CoRh (P4/mmm): setting the volume per atom through the choice of pressure

I searched for the pressure that gives CoRh (P4/mmm) a volume per atom of 12.43 Å³, accepting a deviation of 0.06 Å³. All runs used RPBE with VASP 6.6.1. Calculations can only be run at the following settings: 0, 3, 6 and 12 GPa.

At 6 GPa, the calculation gives 12.55 Å³. Because pressure lowers the volume per atom, and the current value is too high, the appropriate next step is 12 GPa. The run there gives 12.25 Å³. The search ends without a suitable setting. The target of 12.43 Å³ lies between the results for 6 GPa and 12 GPa, which are neighbouring settings, but neither result falls within the tolerance. The closer of the two is 6 GPa, with 12.55 Å³. A linear interpolation between the two results reaches the target at roughly 8.4 GPa.